### CrFeBr6 (single layer): locating a target mean nearest-neighbour distance as a function of biaxial strain in its plane

This search addresses the biaxial strain in its plane at which CrFeBr6 (single layer) attains a mean nearest-neighbour distance of 2.5401 Å (tolerance 0.0009 Å), using SIESTA at the PBE level. Calculations were restricted to -1.6, -0.8, 0, +0.8 and +1.6 %.

An initial run at 0 % yields 2.5352 Å. The value obtained so far was too low. Since stretching a crystal usually moves its atoms apart, the search was moved to +1.6 %, where 2.5450 Å was obtained. Linear estimation based on the last two runs gives a setting of about +0.80 %. The run at +0.8 %, the closest available, results in 2.5401 Å. The tolerance is therefore satisfied, and the search was completed after three runs.

All runs described above are listed in the table below in the order in which they were performed.

```
strain (%)  mean nearest-neighbour distance (Å)
0                                        2.5352
1.6                                      2.5450
0.8                                      2.5401
```